## Mean nearest-neighbour distance of Nb4AlC3 (P6_3/mmc) as a function of shear strain between [1-100] and [11-20]

At which shear strain between [1-100] and [11-20] does the mean nearest-neighbour distance of Nb4AlC3 (P6_3/mmc) reach 2.282 Å, within 0.001 Å? We answer this with calculations using MACE-MPA-0 in MACE. Only the following settings can be used in a run: 0, +1.2, +2.4 and +3.6 %.

The first setting tried is 0 %, which gives 2.292 Å.

The result of the first run, made at the edge of the range of settings, was above the target. This leaves settings on one side only. Of these, +2.4 % is run next, with the result 2.282 Å.

This lies within the tolerance around the target, and the search is complete after two runs.